## Screening the minimum direct gap of crystals that contain germanium

The question is which of 10 crystals that contain germanium has a minimum direct gap of 2.279 eV, within 0.080 eV. The minimum direct gap is calculated with r2SCAN in GPAW 26.7.0, one candidate at a time.

The mean atomic mass of each candidate is already known and listed below.

```
candidate   structure  mean atomic mass (u)
Ge6TeSe5         C2/m                    80
Cd4Si3GeN8         P1                    45
Ge4SnTe4Se         Cm                   100
MgCdGeSnO6         R3                    42
Si3Ge11            Cm                    63
Ga2GeS          I-42d                    61
Hf2GeO6         P-3m1                    58
ZrGeC2            R3m                    47
HfSiGe4N8         R3m                    44
MgCu2GeSe4      I-42m                    67
```

Within crystals that contain germanium, those with a higher mean atomic mass have mostly shown a smaller minimum direct gap in earlier results, and the selection follows this rule.

First, Ge6TeSe5 is calculated, giving a minimum direct gap of 0.168 eV. The next candidate, MgCdGeSnO6, has a lower mean atomic mass of 42 u, chosen because the last result was too low. Its result is 2.317 eV. The search therefore ends here, with this crystal as the one sought.